The target is a band gap of 2.8 eV, within 0.1 eV. The candidates are 10 crystals of three elements. They are calculated one after the other with r2SCAN+D3(BJ) in GPAW. The geometries used here were relaxed with PBEsol first. Each candidate's mean atomic mass is already available. The table shows it:

| candidate | structure | mean atomic mass (u) |
|---|---|---|
| Na4SeS | Pmmn | 34 |
| KAgCl2 | Cm | 54 |
| CdGeP2 | R3m | 62 |
| Ga5As3P2 | Imm2 | 64 |
| Zn4Se3S | P-4m2 | 66 |
| CdAgN | P-6m2 | 78 |
| Al4N3F3 | C2 | 21 |
| GaCuTe2 | I-42d | 97 |
| Au8SO3 | P-42m | 138 |
| In4AsP3 | P-43m | 78 |

Among crystals of three elements, those with a higher mean atomic mass mostly have a smaller band gap. We use this trend to choose the next candidate.

First comes Au8SO3. The calculated band gap is 0.8 eV. This is too low. The next candidate should have a lower mean atomic mass. CdAgN, at 78 u, gives 0.0 eV. The result for CdAgN moved away from the target, against the rule of thumb. So the mean atomic mass is not all that counts. The search continues. Since the result is too low, the next choice is Al4N3F3, with a lower mean atomic mass of 21 u. The calculation gives 3.7 eV. A straight line through the last two results puts the target at a mean atomic mass of about 35 u. Of the remaining candidates, Na4SeS comes nearest, at 34 u. It gives 2.8 eV. Its result meets the target of 2.8 eV. This crystal is the answer.